Among 8 crystals that contain carbon we look for a crystal whose minimum direct gap is 2.30 eV to within 0.08 eV. Each candidate is calculated separately with SCAN, using GPAW 26.7.0. Before these calculations, the structures had been relaxed with a different method, PBE.

Known mean atomic masses of the candidates:

| candidate | structure | mean atomic mass (u) |
|---|---|---|
| GeC2O6 | C2 | 21 |
| SiSnC2 | P6_3mc | 43 |
| TaGaC2 | R3m | 69 |
| Si6GeC5 | P31m | 25 |
| GeSiC2 | R3m | 31 |
| SiC | P6_3mc | 20 |
| TiSi2C3 | P3m1 | 23 |
| TiC2O6 | C222 | 19 |

For crystals that contain carbon, earlier results suggest that a higher mean atomic mass usually comes with a smaller minimum direct gap, so the choice follows that trend. The first candidate is SiC. Its minimum direct gap comes out as 3.77 eV. The value is too high. Moving to a higher mean atomic mass, we calculate SiSnC2, whose mean atomic mass is 43 u, and obtain 2.35 eV. This matches the target of 2.30 eV within the tolerance. The crystal sought has been found.